### Search across crystals that contain germanium for a given band gap

Target: a band gap of 1.909 eV, within 0.070 eV, among 9 crystals that contain germanium. Candidates are calculated sequentially with PBEsol in GPAW.

Each candidate's mean atomic mass has already been determined and is shown in the following table.

| candidate | mean atomic mass (u) |
|---|---|
| Mg4SiGe2SnO12 (P1) | 29 |
| NiCuGe2 (Pnnm) | 67 |
| MgScGe2 (Amm2) | 54 |
| Ca2TiGeO6 (P4/mmm) | 30 |
| HfGe4SnO8 (P2/m) | 51 |
| SiGe2SnO8 (P-1) | 35 |
| TiWGe (P-62m) | 101 |
| GeSn (P-6m2) | 96 |
| CsGeI2Br (P4/mmm) | 108 |

For crystals that contain germanium, earlier calculations indicate that a smaller band gap mostly accompanies a higher mean atomic mass. The candidates are ranked accordingly. The first candidate is CsGeI2Br, with a calculated band gap of 0.240 eV. The result lies below the target. We therefore move to a lower mean atomic mass and try HfGe4SnO8 (51 u), which gives 1.498 eV. A linear estimate from the last two results suggests a mean atomic mass of roughly 32 u. The nearest remaining candidate is Ca2TiGeO6, at 30 u, which yields 1.921 eV. The value is close enough to 1.909 eV, so this is the crystal required.